We vary the biaxial strain in the (001) plane for Sr2HfTiO6 (P4/mmm). The goal is a density of 6.501 g/cm³, within 0.020 g/cm³. The calculations use PBEsol in VASP 6.6.1. The calculations can be done only at -2.4, -1.6, -0.8 and 0 %.

At −1.6 %, the first run gives 6.620 g/cm³. Our value is too high. It is known that stretching a crystal usually lowers its density. This points to −0.8 % as the next setting. With −0.8 %, the value is 6.542 g/cm³. The direction was right, but the step was too small. The next run is at 0 %. The result is 6.464 g/cm³. The target, 6.501 g/cm³, falls between the results for −0.8 % and 0 %. No setting lies between these two. Neither result is close enough. The best available is 0 %, which gives 6.464 g/cm³. Linear interpolation puts the target at about −0.38 %.